### Finding the strain along [001] under uniaxial stress that gives CoSi2 (fluorite) a chosen volume per atom

For CoSi2 (fluorite), the volume per atom should reach 12.48 Å³, within 0.01 Å³. The task is to find the strain along [001] under uniaxial stress at which this happens. Each run is an r2SCAN calculation in the unnamed code. We were limited to runs at -3, -2, -1 and 0 %.

At 0 %, the first run gives 12.51 Å³. So far the result is too high. Since stretching a crystal usually gives it more volume, the next setting should be -1 %. The run with -1 % gives 12.48 Å³. This is within the tolerance. The search is complete.